Which of 14 crystals of space group Pm that contain silicon has a shear modulus of 73.46 GPa, within 3.00 GPa? Candidates are run in turn with MACE-MPA-0 in MACE.

The formation energy of each candidate is known from earlier calculations and is listed below.

```
candidate      formation energy (eV/atom)
Ti3CoSi4                          −0.5850
TiCoPt2Si4                        −0.5742
CoNiPd2Si2Ge2                     −0.3850
Ti5Ni2PdSi8                       −0.5260
NiPt3Si2Ge2                       −0.5335
PtRu3Si3Ge                        −0.5588
Si4GePbN8                         −0.5182
Si3P2N2                           −0.3267
Ti3WSi4                           −0.6020
PtIr2RuSi4                        −0.6919
Zr3HfSi2C2                        −0.3988
PtIr3Si3Ge                        −0.6257
NiAu2PtSi4                        −0.2347
Co3IrSi4                          −0.5621
```

For crystals of space group Pm that contain silicon, earlier results link a higher formation energy to a mostly lower shear modulus. The next candidate is chosen on that basis. The search begins with CoNiPd2Si2Ge2, for which the result is 58.06 GPa. Below target. The next candidate, Si4GePbN8, has a lower formation energy of −0.5182 eV/atom and returns 67.92 GPa. A straight line through the two latest points meets the target near a formation energy of −0.5930 eV/atom, so Ti3CoSi4 (−0.5850 eV/atom) is chosen. Result: 71.49 GPa. Ti3CoSi4 gives 71.49 GPa, which is within tolerance. The search is complete after three runs.